The pressure is sought at which the volume per atom of BaAl2SnO6 (P4/mmm) comes to 10.75 Å³, to within 0.03 Å³. Runs use rigid-ion Morse with LAMMPS. The entries for this crystal cover 0, 4, 8 and 12 GPa and no other settings.

The first run, at 8 GPa, gives 10.34 Å³.
The last result is too low. As pressure lowers the volume per atom, the next candidate is 4 GPa, whose run gives 10.53 Å³.
The last two results, joined by a straight line, point to about -0.6 GPa. At 0 GPa, the nearest setting, the result is 10.75 Å³.
The result lies within the tolerance, and the search stops here.

The table below gives every run in the order it was made.

```
pressure (GPa)  volume per atom (Å³)
8                              10.34
4                              10.53
0                              10.75
```